This entry tracks the search for the strain along [001] under uniaxial stress that brings the uniaxial stress of GeSiC2 (P-4m2) to -2.521 GPa, within 0.300 GPa, using vdW-DF-cx calculations in VASP 6.6.1. Keep in mind that results exist only at -1, -0.5, +0.5 and +1 %.

At +0.5 %, the first result is 1.386 GPa. So far the result is too high. We know that more stretching needs more tensile stress, so the search moves to -1 %. That run gives -2.698 GPa. This is close enough to the target of -2.521 GPa, and the search ends after two runs. By interpolation between runs, the setting for exactly -2.521 GPa is about -0.935 %.